The task in this entry is to find the strain along [0001] under uniaxial stress at which the Fermi velocity of NiTeSe (P3m1) comes to 5.561 ×10⁵ m/s, with a tolerance of 0.004 ×10⁵ m/s. I use r2SCAN in GPAW. The structures used here had been relaxed beforehand with PBEsol, not with the method of the calculations themselves. For this question I am restricted to runs at -1, 0, +1 and +2 %.

At +2 % the result is 5.512 ×10⁵ m/s.

I began at an extreme setting, and the value came out too low. That leaves the settings on a single side, and of these I take 0 % next. The result is 5.563 ×10⁵ m/s. This is within the tolerance, so I stop here.